Here is a search problem. For SrSe (rock salt), at which share of Sr replaced by Ca does the Debye temperature come to 334.1 K within 3.0 K? The runs use PBEsol in VASP. Only the settings 0, 25, 75 and 100 % are open to us, so we work with these.

The first run, at 0 %, gives 267.1 K. We began at one end of the range and got a value below the target. The search can only continue in one direction now. Trying 25 % gives 280.3 K. Since the last change went the right way but not far enough, the next setting is 75 %. It gives 313.1 K. The last step went the right way but not far enough, so we go further to 100 %. This gives 334.8 K. The result falls within the tolerance, so the search is finished after four runs. An interpolation between the runs shows that exactly 334.1 K would come at about 99.2 %.